# A search over crystals that contain sulfur for a set band gap

Exercise: which of 10 crystals that contain sulfur has a band gap of 1.914 eV, within 0.090 eV? The band gap is calculated with PBEsol0 in VASP, one candidate at a time. The atomic positions and cells had already been relaxed with HSE06.

The mean atomic mass is known in advance for each crystal. Here are the values.

| candidate | mean atomic mass (u) |
|---|---|
| ZnS (P6_3mc) | 48.7 |
| GeS2 (P4_12_12) | 45.6 |
| Pb8TeSe3S4 (Pm) | 134.4 |
| GaCd2CuS4 (I-42m) | 60.8 |
| Pb2TeS (R-3m) | 143.5 |
| ZnHg2PbS4 (R3m) | 100.2 |
| Pb4TeSeS2 (P2/m) | 137.4 |
| ZrSiS4 (I4_1/amd) | 41.3 |
| Pb8Te3SeS4 (Pm) | 140.5 |
| Pb2SeS (R-3m) | 131.4 |

To choose, we look at earlier results for crystals that contain sulfur. There, a smaller band gap mostly goes with a higher mean atomic mass.

Start with Pb2SeS. Its band gap is 1.330 eV. The value falls short of the target. Next is ZnHg2PbS4, with a lower mean atomic mass, namely 100.2 u. The calculation gives 1.915 eV. This crystal is the one we were looking for.